To find which of 9 crystals of three elements came to a band gap of 1.24 eV, within 0.06 eV, candidates were calculated singly in VASP with RS-DDH. The geometries used here came from an earlier relaxation with r2SCAN. For all candidates, the mean atomic mass was known beforehand:

| candidate | mean atomic mass (u) |
|---|---|
| SnPbO3 (cubic perovskite) | 74.78 |
| NbRhPb (half-Heusler) | 134.34 |
| InAlN2 (Pmn2_1) | 42.45 |
| Cd3HgS4 (P3m1) | 83.26 |
| Al3As2P (I-4m2) | 43.63 |
| CuBSe2 (I-42d) | 58.07 |
| MgZn5Se6 (Pmm2) | 68.75 |
| TaIrGe (half-Heusler) | 148.60 |
| Cd3TeS2 (I-4m2) | 88.16 |

The choice of candidates followed earlier results for crystals of three elements, in which a higher mean atomic mass mostly came with a smaller band gap.

1. First, MgZn5Se6 was taken, giving a band gap of 2.68 eV.
2. The result was too high, so a crystal with a higher mean atomic mass was taken next: TaIrGe, whose mean atomic mass is 148.60 u. It gave 1.27 eV.

The search ended here, since this was the crystal that had been sought.